Among 14 crystals of two elements, one with an effective hole mass of 0.339 mₑ, within 0.070 mₑ, is sought. Calculations use PBEsol in the unnamed code, for one candidate at a time.

The following table lists the band gap of the candidates. All values come from earlier calculations.

| candidate | structure | band gap (eV) |
|---|---|---|
| Mg3P2 | P-3m1 | 1.121 |
| AlP | zinc blende | 1.452 |
| In2S3 | Cc | 1.532 |
| Be3P2 | Ia-3 | 0.713 |
| ZrO2 | Pbcn | 4.318 |
| Li3Bi | Fm-3m | 0.390 |
| Nb2O5 | Pmm2 | 1.380 |
| Ta2O5 | Pmm2 | 2.032 |
| RuAs4 | P-1 | 0.366 |
| Lu2O3 | P-3m1 | 3.816 |
| SiC | zinc blende | 1.243 |
| TiO2 | Pbcn | 2.660 |
| AlN | rock salt | 4.546 |
| ZnSe | R3m | 1.256 |

Among crystals of two elements, earlier results link a larger band gap to a larger effective hole mass in most cases. This guides the search. We start with Li3Bi. The calculated effective hole mass is 0.216 mₑ. The value falls short of the target. A larger band gap is called for. Be3P2 has 0.713 eV and gives 0.252 mₑ. The last two results define a straight line. It meets the target at a band gap of about 1.494 eV. In2S3, at 1.532 eV, is nearest among those left. It yields 0.603 mₑ. By a straight line through the last two results, the target needs a band gap of about 0.916 eV. We pick Mg3P2, whose band gap of 1.121 eV is closest. It gives 0.294 mₑ. Mg3P2 gives 0.294 mₑ, which meets the target of 0.339 mₑ.